Finding a suitable density of states near the Fermi level among crystals with the Heusler structure that contain tin

The task was to find which of 8 crystals with the Heusler structure that contain tin had a density of states near the Fermi level of 0.27 states/eV per atom, within 0.01 states/eV per atom. The density of states near the Fermi level was calculated with SCAN in VASP for one candidate at a time. The following table gives the volume per atom of the candidates, which had been calculated earlier.

| candidate | volume per atom (Å³) |
|---|---|
| Ni2AgSn | 14.127 |
| LiAg2Sn | 17.853 |
| MgNi2Sn | 14.008 |
| Ag2AuSn | 18.786 |
| ZrNi2Sn | 15.155 |
| LiNi2Sn | 12.909 |
| Ni2RuSn | 13.248 |
| ScNi2Sn | 14.781 |

The choice was guided by earlier results for crystals with the Heusler structure that contain tin, in which a larger volume per atom was mostly found together with a lower density of states near the Fermi level.

1. The first calculation was for Ni2RuSn, and the result was 1.01 states/eV per atom.
2. Because the result was too high, the search turned to a larger volume per atom. Ag2AuSn, with a volume per atom of 18.786 Å³, gave 0.27 states/eV per atom.

This matched the target of 0.27 states/eV per atom, and the search was stopped.